What biaxial strain in the (0001) plane gives Si5Ge6Sn (P3m1) the volume per atom we are after

The question was at which biaxial strain in the (0001) plane the volume per atom of Si5Ge6Sn (P3m1) reaches 24.4 Å³, to within 0.1 Å³. I've tried to answer it with PET-OMat-S calculations in UPET. We can run at -3, -1.5, 0, +1.5 and +3 %, but not at anything in between or beyond those.

To begin with I did a run at 0 % and got 23.1 Å³. Because stretching a crystal usually gives it more volume, a value that is too low tells you which side of the range to search. I therefore went to +1.5 % and got 23.7 Å³. Drawing a straight line through the last two results gives about +3.3 % for the target. The closest setting I could use was +3 %, and there the result was 24.3 Å³. That falls within the tolerance, so no further runs were needed.